This search goes through 12 crystals that contain bismuth looking for a mean nearest-neighbour distance of 2.2731 Å (tolerance 0.0400 Å). Each candidate is calculated on its own, using PBEsol in GPAW. For guidance, the mean atomic mass of each candidate, already known:

```
candidate   structure  mean atomic mass (u)
AlFeBi2S6          R3                    69
FeRuBi2O6        R-3m                    67
Ga4BiSb3           Pm                   107
RbBiS2           R-3m                    90
V3Bi2            R-3m                   114
KSnBi          P6_3mc                   122
NaBiTe2      I4_1/amd                   122
Cs2AuBiBr6     P4/mmm                   115
Bi2AsTe3        P-3m1                   146
BaCu2Bi2O8        R-3                    62
LaAl2BiO6         R32                    50
Cu2BiS3        P2_1/c                    72
```

In earlier results for crystals that contain bismuth, those with a higher mean atomic mass mostly showed a larger mean nearest-neighbour distance. So we lean on the mean atomic mass when choosing.

The first run is V3Bi2, giving 2.6872 Å. Since the value exceeds the target, the next candidate is RbBiS2, whose mean atomic mass is lower at 90 u. Its result is 2.9508 Å. That went the wrong way for RbBiS2. Mean atomic mass clearly isn't the whole story, but the search goes on. Since the value exceeds the target, the next candidate is LaAl2BiO6, whose mean atomic mass is lower at 50 u. Its result is 2.0108 Å. Going by a linear estimate, the target sits at a mean atomic mass of about 61 u. We ran BaCu2Bi2O8 (62 u), the closest left, and got 2.0812 Å. That falls short. Trying a higher mean atomic mass with Cu2BiS3 (72 u) gives 2.2631 Å. That settles it: this is the crystal we were looking for.